Which of 12 crystals of space group P-43m has a minimum direct gap of 0.8 eV within 0.1 eV? Minimum direct gap is calculated one candidate at a time with GLLB-SC in GPAW. Before these calculations, all structures were relaxed with PBEsol. Known mean atomic mass of each candidate:

| candidate | mean atomic mass (u) |
|---|---|
| AlGa3Sb4 | 90.40 |
| SiGe3C4 | 36.75 |
| Al4AsP3 | 34.47 |
| TaCu3Se4 | 85.93 |
| AlGa3P4 | 45.01 |
| Li2Zn3Te4 | 80.05 |
| Ga3AlN4 | 36.52 |
| Ti4PdPt3Si4 | 82.96 |
| TaCu3S4 | 62.48 |
| Zr3HfSe8 | 90.33 |
| Al3GaSb4 | 79.71 |
| Zn3CdO4 | 46.57 |

Previous results for crystals of space group P-43m mostly pair a higher mean atomic mass with a smaller minimum direct gap, and candidates are chosen accordingly.

Starting with Li2Zn3Te4: minimum direct gap 2.3 eV.

The result is too high, which points to a higher mean atomic mass. The next candidate is therefore AlGa3Sb4, with a mean atomic mass of 90.40 u, and it gives 0.7 eV.

Match found after two runs: this crystal meets 0.8 eV within tolerance.